# Finding the biaxial strain in the (0001) plane at which CrB2 (P6/mmm) reaches a target net spin moment per atom

Which biaxial strain in the (0001) plane gives CrB2 (P6/mmm) a net spin moment per atom of 0.49 μB, allowing 0.01 μB? The answer comes from calculations with BEEF-vdW, run in VASP. Runs can only be done at -1.5, 0, +1.5 and +3 %. Nothing in between is available.

A first run at 0 % gives a value of 0.43 μB.

Too low so far, and one run alone gives no direction. At +1.5 %, the second run yields 0.49 μB. This meets the tolerance, which ends the search after two runs.